A search over share of Ti replaced by Zr for a target mean nearest-neighbour distance of Sc4Ti3O12 (R-3)

This section searches for the share of Ti replaced by Zr that brings the mean nearest-neighbour distance of Sc4Ti3O12 (R-3) to 2.064 Å, within 0.004 Å. All runs use PBE in Quantum ESPRESSO. We can only run the calculations at 0, 33.3, 66.7 and 100 %.

We begin with a run at 100 %, which gives 2.076 Å. I start at one end of the range, and the result is too high. This leaves settings on one side only. With 66.7 %, the value becomes 2.058 Å. Settings 66.7 % and 100 % sit next to each other, and their results enclose 2.064 Å. Neither one is close enough, so the search ends without a match. The nearest result comes from 66.7 % (2.058 Å). Interpolating linearly between them gives about 78 %.